# Locating a target longitudinal speed of sound among crystals of space group Cm that contain bismuth

Calculations with PET-OMAD-S in UPET are made for one candidate at a time, to find which of 14 crystals of space group Cm that contain bismuth has a longitudinal speed of sound of 3.649 km/s within 0.060 km/s.

The candidates are listed below together with their mean nearest-neighbour distance, taken from earlier calculations.

| candidate | mean nearest-neighbour distance (Å) |
|---|---|
| Al2InBiP2 | 2.45 |
| BiSbTe2S | 2.89 |
| Tl2Bi2Te3Se | 3.09 |
| Bi3SbTe3Se3 | 2.93 |
| BiSb3Te4S2 | 2.84 |
| Mg6BiAs3 | 2.67 |
| InB2Bi2As | 2.28 |
| Mg6Bi3Sb | 2.92 |
| Ga3InBiSb2P | 2.54 |
| Ba2Mg4Bi3As | 2.95 |
| TaNbBi2 | 2.84 |
| Mg6BiSb3 | 2.88 |
| Ba2Mg4BiAs3 | 2.84 |
| Ga2InBi2As | 2.59 |

The choice is guided by earlier results for crystals of space group Cm that contain bismuth, in which those with a larger mean nearest-neighbour distance mostly have a lower longitudinal speed of sound. The search starts with BiSbTe2S, giving 2.772 km/s. As the value is too low, Ga2InBi2As is calculated next, its mean nearest-neighbour distance being smaller at 2.59 Å. The result is 3.157 km/s. The value lies below the target. The next candidate, Al2InBiP2, has a smaller mean nearest-neighbour distance (2.45 Å) and yields 4.519 km/s. The last two results, joined by a straight line, suggest a mean nearest-neighbour distance of about 2.54 Å. Among those left, Ga3InBiSb2P (2.54 Å) is closest, and it gives 3.669 km/s. The target value of 3.649 km/s is reached with this crystal, after four runs in total.